# Screening films that contain aluminium for a target ionisation energy

Among 10 films that contain aluminium, the aim is an ionisation energy of 5.52 eV within 0.03 eV. Candidates are calculated one after another with r2SCAN in GPAW 26.7.0. Geometries come from an earlier relaxation with PBE.

From earlier calculations, the band gap of every candidate is already known, as listed below.

| candidate | crystal structure | film | band gap (eV) |
|---|---|---|---|
| GaAlP2(11-20) | P3m1 | 7.8 Å | 2.11 |
| Al5Ga5In5As9P6(010) | – | 10 Å, P at the surface | 1.11 |
| AlGa2P2N(100) | Imm2 | 7.3 Å | 0.77 |
| RbAlF4(100) | P4/mbm | 10.4 Å | 6.90 |
| Al3GaAs3P(010) | Cm | 8.0 Å | 1.50 |
| Al4GaP5(100) | I-4 | 8.7 Å | 0.94 |
| AlGa2As2P(11-20) | P3m1 | 6.0 Å | 0.66 |
| AlGa5As6(010) | Cm | 12.2 Å | 1.28 |
| AlGa2N3(010) | Imm2 | 19.1 Å | 2.52 |
| AlGa5N6(10-10) | P31m | 4.8 Å | 1.70 |

Guiding the choice is a trend seen in earlier results for films that contain aluminium: a larger band gap mostly goes with a higher ionisation energy. The first candidate is Al4GaP5(100), with an ionisation energy of 5.79 eV. Since the result is too high, the next candidate has a smaller band gap. AlGa2As2P(11-20), with 0.66 eV, gives 5.53 eV. The target of 5.52 eV is met within the tolerance by this crystal, and no further candidates are needed.